Which of these 11 crystals of space group P4/mmm has a shear modulus of 144 GPa, within 5 GPa? To find out, we calculate the shear modulus candidate by candidate, with PET-OMAD-S in UPET. The table below summarizes the volume per atom of each candidate, taken from earlier calculations.

| candidate | volume per atom (Å³) |
|---|---|
| Mg2CdBiCl3 | 25.169 |
| Sr2CaSbN | 25.392 |
| TiAlN2 | 8.981 |
| ZnNi | 11.483 |
| Ba2SeS | 33.639 |
| AuPd | 15.681 |
| NaBi | 27.786 |
| BaSrF4 | 17.649 |
| VPd | 13.597 |
| VWSi2Ge2 | 13.748 |
| ZrTiC2 | 11.410 |

Earlier results for crystals of space group P4/mmm show that those with a larger volume per atom mostly have a lower shear modulus. We use this to guide the choice of candidates.

We start the search with Mg2CdBiCl3 and obtain 23 GPa. The result is below the target. We therefore choose a candidate with a smaller volume per atom, namely TiAlN2 at 8.981 Å³, and obtain 180 GPa. A linear estimate gives a volume per atom of about 12.693 Å³. Among the remaining candidates, VPd comes closest at 13.597 Å³. It gives 117 GPa. The last two results give a linear estimate. The target should lie at a volume per atom of about 11.619 Å³. Among those left, ZnNi is closest at 11.483 Å³. It yields 75 GPa. With ZnNi, the value moved away from the target rather than towards it. The volume per atom alone does not settle the question, so the search continues. Since the value is too low, the next candidate should have a smaller volume per atom. We take ZrTiC2, with 11.410 Å³, which gives 145 GPa. That matches the target of 144 GPa, so this is the crystal we wanted, and the search is complete after five runs.